Aim: find the share of I replaced by Br at which Ti2I3Cl3 (Pm) has a volume per atom of 25.82 Å³, within 0.20 Å³. Calculations with optB88-vdW in SIESTA. Available settings for the runs: 0, 33.3, 66.7 and 100 %. No other values can be run.

Run 1, at 66.7 %, gives 27.43 Å³. Too high. One run does not show which way to go, so a second run at 33.3 %: 29.20 Å³. From a linear estimate through the last two points, the target lies at about 97 %. The nearest setting available is 100 %, which gives 25.85 Å³. That meets the target 25.82 Å³ within tolerance. Search stopped after three runs.

Each of the runs above appears in the following table, earliest first.

| share replaced (%) | volume per atom (Å³) |
|---|---|
| 66.7 | 27.43 |
| 33.3 | 29.20 |
| 100 | 25.85 |